Which biaxial strain in the (001) plane brings the band gap of ZrHfO4 (Pmmn) to 3.894 eV within 0.020 eV? Runs with PBE in VASP answer this. The available settings are -1.6, -0.8, 0, +0.8 and +1.6 %. No other settings can be run.

We start at +0.8 %. The result is 4.045 eV. This is too high. One run does not show which way to go, so we try -0.8 %. It gives 4.262 eV.

From the last two runs, a straight line hits the target at roughly +1.91 %. At +1.6 %, the closest setting, the result is 3.890 eV. The result meets the tolerance. We stop here.